Locating the pressure at which Ga2O3 (R-3c) reaches a target Grüneisen parameter

Calculations with PBEsol in VASP 6.6.1 determine the pressure at which Ga2O3 (R-3c) has a Grüneisen parameter of 1.34, to within 0.01. Runs are available only at 0, 3, 6 and 12 GPa.

The first run, at 0 GPa, gives 1.42. Run one sat at the edge of the available settings and came out too high. With one side left to search, 3 GPa is next. Result: 1.38. From a straight line through the two latest results, the target is expected near 6.0 GPa. At 6 GPa, the nearest setting available, the result is 1.33. This meets the target of 1.34 within tolerance, so no further runs are needed.